Tuning the minimum direct gap of SnSeS (P3m1) by biaxial strain in the (0001) plane

We want the biaxial strain in the (0001) plane at which SnSeS (P3m1) has a minimum direct gap of 1.597 eV, to within 0.010 eV. To find it we run G0W0@LDA in ABINIT at several settings. We did not relax the structures again here. They come from an earlier relaxation with PBE+D3(BJ). Runs are possible only at -1.5, -0.75, 0, +0.75 and +1.5 %.

The first run, at 0 %, gives 1.657 eV. We are above the target and do not yet know which way to move. So the next run is at -1.5 %, which gives 1.738 eV. Since the last step took us further off, the next setting is +1.5 %, on the opposite side. It yields 1.459 eV. Since the results at 0 % and +1.5 % bracket the target, we pick +0.75 %, which lies between them, and get 1.603 eV. That meets the target of 1.597 eV within the tolerance, so no further runs are needed. By interpolation between the runs, 1.597 eV exactly corresponds to about +0.781 %.